For CdTe (zinc blende), the share of Te replaced by Se is varied until the volume per atom is within 0.300 Å³ of 33.782 Å³. All runs use PET-MAD-S 1.6 in UPET 0.3.1. No runs are provided outside the set 0, 25, 50, 75 and 100 %.

The first run, at 100 %, gives 28.857 Å³. 50 % is run second. The first run used an extreme setting and gave too low a value, which leaves only settings on one side. The value for 50 % is 32.003 Å³.

From the last two points, a straight line predicts the target at about 22 %. Running at 25 %, the nearest available value, gives 33.602 Å³. This is within the tolerance, and the search ends.